The question is which thickness of a hydrogen-capped film with (110) faces gives SiGe (zinc blende) a minimum direct gap of 1.563 eV, within 0.030 eV. It was answered by calculations with PBE in GPAW 26.7.0. Bear in mind that we can only look at 5.9, 9.9, 13.9 and 17.8 Å, since those are the settings for which runs can be done here.

Starting from 9.9 Å, the first result is 1.115 eV. That is too low, and one run alone does not show which way to move, so a second run was made at 5.9 Å. It gives 1.547 eV. The search is finished: the result lies within the tolerance, reached in two runs.